Using PET-OMAD-S in UPET 0.3.1, we calculate the shear modulus of one candidate at a time, looking among 11 crystals of space group P4/mmm that contain aluminium for one that gives 63.1 GPa within 3.0 GPa.

The table below lists the mean nearest-neighbour distance of each candidate, taken from earlier calculations.

```
candidate   mean nearest-neighbour distance (Å)
Ta2Al5Pt                                   2.71
HfAlC2                                     2.22
AlCuRh2                                    2.55
TiAl                                       2.80
TiAlC2                                     2.14
TiAl2Ag                                    2.79
MgSc2AlAg4                                 2.84
AlRh2W                                     2.61
ZnAl7                                      2.82
ZrAlC2                                     2.22
Al7Si                                      2.81
```

When we look at earlier results for crystals of space group P4/mmm that contain aluminium, a larger mean nearest-neighbour distance tends to go with a lower shear modulus. That gives us a sensible way to choose. We start with Al7Si. The calculation gives 31.6 GPa. Since the value falls short, we look for a smaller mean nearest-neighbour distance. AlCuRh2 has 2.55 Å, and its result is 81.9 GPa. From a linear estimate through the last two points, the target lay near a mean nearest-neighbour distance of 2.65 Å. The nearest candidate left was AlRh2W, with 2.61 Å. Its result was 129.0 GPa. With AlRh2W, the search moved away from the target despite the rule of thumb. The mean nearest-neighbour distance does not decide everything, and we continue. We are above the target, so we go to TiAl, whose mean nearest-neighbour distance of 2.80 Å is larger. This gives 61.8 GPa. This crystal matches the target closely enough, and the search is complete.